Crystals of space group P2: a search on band gap

Question: which of 15 crystals of space group P2 has a band gap of 1.9 eV, within 0.2 eV? We calculate the band gap one candidate at a time, using PBE in Quantum ESPRESSO.

The table below shows the mean nearest-neighbour distance for each candidate. These values come from earlier calculations.

```
candidate   mean nearest-neighbour distance (Å)
Li2ZnSi2O6                                 1.72
LiInW2O8                                   1.90
ZrMoSi4                                    2.58
Li2ZnGe2O6                                 1.81
ZrHf2MoO8                                  2.05
TaNbVSi6                                   2.53
HfSn3O8                                    2.06
SiGe2SnO8                                  1.86
LaYTa2O8                                   2.01
LaScTa2O8                                  1.99
SiGeCO6                                    1.50
TiSiO4                                     1.68
ZrHf2TiO8                                  2.02
NbVWSi6                                    2.52
HfSiGeO6                                   1.71
```

In earlier results for crystals of space group P2, candidates whose mean nearest-neighbour distance is larger mostly have a band gap that is smaller. We rely on this when choosing.

1. We start with LiInW2O8. The result is 3.0 eV.
2. Since the value is too high, we look for a larger mean nearest-neighbour distance. HfSn3O8 has 2.06 Å. It gives 2.0 eV.

The result is close enough to the target. So this crystal is the one we wanted.